For ZrSnTe2Se2 (single layer), the aim is a mean nearest-neighbour distance of 2.7501 Å, within 0.0020 Å. The biaxial strain in its plane is varied, and each setting is calculated with PBEsol in VASP 6.6.1. No settings other than -3, -1.5, 0, +1.5 and +3 % can be run.

A first run at −1.5 % gives 2.7294 Å.

Because stretching a crystal usually moves its atoms apart, the search can respond to a value that is too low in a definite way. It continues with +1.5 %. That run gives 2.7496 Å.

This meets the target of 2.7501 Å within the tolerance. Two runs were needed in total.